For TiBe (CsCl type), the goal is a maximum zone-centre vibration frequency of 526.66 cm⁻¹ within 10.00 cm⁻¹, and the share of Be replaced by Ru that gives it is sought through PET-OMAD-S calculations in UPET 0.3.1. Runs are possible at 0, 25, 50, 75 and 100 % only, so the answer has to be one of these settings.

Starting at 50 %, the calculation gives 469.39 cm⁻¹. The result lies below the target. To find out which way to move, the next run is made at 25 %, which gives 499.15 cm⁻¹. Linear estimation from the last two runs gives about 2 %. At 0 %, the closest setting available, the result is 524.44 cm⁻¹. That result lies close enough to 526.66 cm⁻¹, so no further run is needed.